### Screening crystals with the fcc structure by Fermi velocity

Here the search runs over 8 crystals with the fcc structure. The aim is a Fermi velocity of 14.2 ×10⁵ m/s, within 0.4 ×10⁵ m/s, and each candidate is calculated separately with PBE+D3(BJ) in VASP.

The table below lists the mean nearest-neighbour distance of each candidate, as known from earlier calculations.

```
candidate,mean nearest-neighbour distance (Å)
Ca,3.8441
Tl,3.4610
Ba,4.4081
Rb,4.9496
Cu,2.5231
Sn,3.3593
Cs,5.3892
K,4.6028
```

Within crystals with the fcc structure, earlier results show a larger mean nearest-neighbour distance mostly paired with a lower Fermi velocity, and this is what guides the choice here.

First we calculate Rb, which gives 7.2 ×10⁵ m/s. Too low. Following the rule of thumb, we choose Sn, whose mean nearest-neighbour distance of 3.3593 Å is smaller, and find 15.0 ×10⁵ m/s. A linear estimate from the last two results places the target near a mean nearest-neighbour distance of 3.5224 Å. The closest candidate left is Tl, with 3.4610 Å. It yields 10.6 ×10⁵ m/s. Taken as a whole, the search leads to a plain conclusion. According to both the results and the rule that steered the search, a crystal meeting the target of 14.2 ×10⁵ m/s would need a mean nearest-neighbour distance between 3.3593 Å and 3.4610 Å. None of the remaining candidates has a mean nearest-neighbour distance in that range, so no further run followed the three runs already made. Of the crystals computed, Sn came closest, with 15.0 ×10⁵ m/s.